For ZnSe (zinc blende), the share of Se replaced by Te is varied until the density comes to 5.934 g/cm³ within 0.020 g/cm³, with each run calculated by LDA in Quantum ESPRESSO. At present, the calculations can be carried out at 0, 25, 50, 75 and 100 % only.

The search begins at 0 %, which gives 5.566 g/cm³. Too low at the extreme setting means the remaining settings are all on one side. The next run uses 50 % and returns 5.776 g/cm³.

That step went the right way but not far enough, so the next run is at 75 %. It gives 5.856 g/cm³. Following a linear estimate from the last two results, the target lies near 99 %, so the next run is at 100 %. It gives 5.940 g/cm³. This lies within the tolerance, so the search ends here.